## Searching crystals that contain nitrogen for a target minimum direct gap

The task is to find, among 12 crystals that contain nitrogen, a crystal with a minimum direct gap of 6.1 eV, to within 0.2 eV. Each candidate is calculated separately with GLLB-SC in GPAW. Before the calculations, each structure was relaxed using PBEsol.

The following table gives the known mean atomic mass for each candidate.

| candidate | structure | mean atomic mass (u) |
|---|---|---|
| Si2GeN4 | Cc | 26.4 |
| Sc2AlN3 | P-3m1 | 26.5 |
| Si5SnN8 | F-43m | 26.5 |
| HfSnN2 | Ima2 | 81.3 |
| Al5GaN6 | P31m | 24.1 |
| Sr2ZnN2 | I4/mmm | 53.7 |
| Al5BN6 | R3 | 19.1 |
| Hf2SiGe3N8 | Cm | 51.1 |
| TaNO | C2/m | 70.3 |
| SiGe5N8 | Pm | 35.9 |
| ScGaN2 | Pmc2_1 | 35.7 |
| Ti4SN4O | Cm | 29.6 |

Earlier results for crystals that contain nitrogen suggest a rule. Those with a higher mean atomic mass mostly show a smaller minimum direct gap, and this steers the choice.

The search begins with Sc2AlN3, which gives 3.1 eV.

Since the value is below the target, the next choice is Al5BN6, whose mean atomic mass is lower at 19.1 u. The result is 6.6 eV.

A straight line through the last two results puts the target at a mean atomic mass of about 20.2 u. Of those left, Al5GaN6 comes nearest (24.1 u), and it gives 5.8 eV.

The search ends without a match. Based on the results so far and the search rule, the wanted crystal should have a mean atomic mass between 19.1 u and 24.1 u, but none of the untried candidates falls in that range. The closest result came from Al5GaN6, with 5.8 eV.